We determine at what biaxial strain in the (0001) plane the mean nearest-neighbour distance of Ba2Cu2SbP (P-6m2) comes to 2.845 Å within a tolerance of 0.004 Å. The calculations are carried out with PET-OMat-S in UPET. Runs are available at -1, 0, +1 and +2 % and at no other setting.

Starting at 0 %, we obtain 2.836 Å.

As the current result is too low and stretching a crystal usually moves its atoms apart, the search continues on the side this indicates, with +1 %. That run gives 2.856 Å.

Since 0 % and +1 % are adjacent settings whose results bracket the target of 2.845 Å, and neither result falls within the tolerance, the search closes without success. The best available choice is 0 %, at 2.836 Å, and the straight line joining the two results meets the target at about +0.5 %.